# Biaxial strain in the (001) plane as a control on the band gap of SrMnSbF (P4/nmm)

Calculations with r2SCAN in VASP are used to determine the biaxial strain in the (001) plane at which SrMnSbF (P4/nmm) has a band gap of 0.85 eV, to within 0.01 eV. Calculations are available only at the following settings: -0.75, 0, +0.75 and +1.5 %.

At 0 %, the initial run returns 0.88 eV. As the result is too high and the direction of change is not yet known, a second calculation at +1.5 % follows, giving 0.95 eV. A linear estimate from the last two results places the target near -0.64 %. We therefore run at -0.75 %, the closest available setting, and obtain 0.85 eV. The value falls within the tolerance, and the search stops here, having used three runs.